For Ta2AsP (Imm2), the share of Ta replaced by Hf was sought at which the lattice parameter a equals 3.3884 Å, within 0.0007 Å. The answer was obtained from PET-OMat-S calculations in UPET. The settings at which runs are possible are limited to 0, 5.56, 10 and 25 %.

At 25 %, the first run gave 3.4093 Å. Since the first run already used an extreme setting and its value came out too high, the search could only continue in one direction. The next run was made at 10 %, which gave 3.3936 Å. A straight line through the last two runs reaches the target at about 5.0 %. The nearest available setting, 5.56 %, was run next and gave 3.3904 Å. This moved toward the target but not far enough, and the next run was made further on, at 0 %. It gave 3.3868 Å. Neither 0 % nor 5.56 % gives a result within the tolerance, although the target of 3.3884 Å lies between their results and no available setting lies between them. The closest value, 3.3868 Å, was obtained with 0 %. The target would be reached at about 2.5 % on a straight line between the two.